The question is at which biaxial strain in the (001) plane the band gap of BN (zinc blende) reaches 9.204 eV, within 0.060 eV. We answer it with GFN1-xTB calculations in tblite. Only -1.5, 0, +1.5 and +3 % are possible settings for a run here.

The first run, at 0 %, gives 9.757 eV. This is above the target, and one run is not enough to know which way to move. At +3 % the result is 8.716 eV. The linear estimate from the last two runs is about +1.6 %. The nearest setting we can use is +1.5 %: 9.224 eV. That is within the tolerance, so the search stops here.